ZrHfSe4 (single layer): adjusting strain along a shortest lattice vector under uniaxial stress to reach a set ionisation energy

We looked for the strain along a shortest lattice vector under uniaxial stress at which ZrHfSe4 (single layer) has an ionisation energy of 5.683 eV, to within 0.004 eV, using LDA in VASP. The crystal structures had been relaxed with PBEsol before these calculations. Only the settings -3, -1.5, 0, +1.5 and +3 % were available for the runs.

The first run, at 0 %, gave 5.665 eV. The value fell short of the target. To find the direction, we added a run at +1.5 % and obtained 5.673 eV. Following a straight line through the last two points, the target should be reached near +3.4 %. We used +3 %, the nearest available setting, and obtained 5.682 eV. This was within the tolerance, so the search ended after three runs.